Target: an effective hole mass of 0.11 mₑ, within 0.01 mₑ, among 8 crystals of space group P3m1. Each candidate is calculated in turn with PBE+D4 in CP2K 2026.2.

Values of band gap from earlier calculations are given for each candidate in the table below.

<table>
<tr><th>candidate</th><th>band gap (eV)</th></tr>
<tr><td>Al2SbAs</td><td>0.337</td></tr>
<tr><td>Zn3HgSe2S2</td><td>0.725</td></tr>
<tr><td>Cu2AuI3</td><td>0.450</td></tr>
<tr><td>AlGaTeSe</td><td>0.505</td></tr>
<tr><td>Al2InSb2As</td><td>0.321</td></tr>
<tr><td>Al4TeSe2S</td><td>0.637</td></tr>
<tr><td>ZnCd5Se3S3</td><td>0.635</td></tr>
<tr><td>AlBN2</td><td>4.306</td></tr>
</table>

The choice was guided by earlier results for crystals of space group P3m1: where the band gap is larger, the effective hole mass is mostly larger as well.

The first candidate is Al2SbAs, with an effective hole mass of 0.23 mₑ. Above target, so the next candidate has a smaller band gap: Al2InSb2As at 0.321 eV, giving 0.10 mₑ. This crystal matches the target, so the search is stopped. Total: two runs.